Finding the biaxial strain in the (110) plane that gives MgZnGa4O8 (F-43m) a desired density

The question addressed here is at which biaxial strain in the (110) plane the density of MgZnGa4O8 (F-43m) reaches 5.090 g/cm³, within 0.020 g/cm³, and it is answered by GFN1-xTB calculations in tblite. Calculations are available only at -2.4, -1.2, 0, +1.2 and +2.4 %, so the answer can be given only in terms of these settings.

Starting at -1.2 %, the first run returns 5.275 g/cm³. It is established that stretching a crystal usually lowers its density. As the value found up to this point is too high, the search continued at 0 %, where the calculation gave 5.202 g/cm³.

Drawing a straight line through the two most recent runs places the target at roughly +1.8 %, so the next run is made at the nearest available setting, +2.4 %, and gives 5.048 g/cm³. The last two runs, joined by a straight line, suggest that the target lies at about +1.7 %. The next run therefore uses +1.2 %, the nearest setting available, and gives 5.125 g/cm³. The search ends without a setting that meets the tolerance. The target of 5.090 g/cm³ lies between the results at the neighbouring settings +1.2 % and +2.4 %, yet neither comes close enough, the nearer being +1.2 % with 5.125 g/cm³. A straight line between the two results would reach the target at about +1.7 %.